Mo2SeS3 (P3m1): finding the biaxial strain in the (0001) plane that gives a chosen mean nearest-neighbour distance

At what biaxial strain in the (0001) plane does the mean nearest-neighbour distance of Mo2SeS3 (P3m1) reach 2.4274 Å, within 0.0009 Å? Calculations with rev-vdW-DF2 in VASP answer this question. The settings open to calculation are -0.8, 0, +0.8 and +1.6 %.

At 0 %, the calculation yields 2.4324 Å.

The value so far is too high. It is known that stretching a crystal usually moves its atoms apart. The next setting is therefore −0.8 %, on the side this points to. It gives 2.4269 Å.

The tolerance is satisfied. The search therefore ends.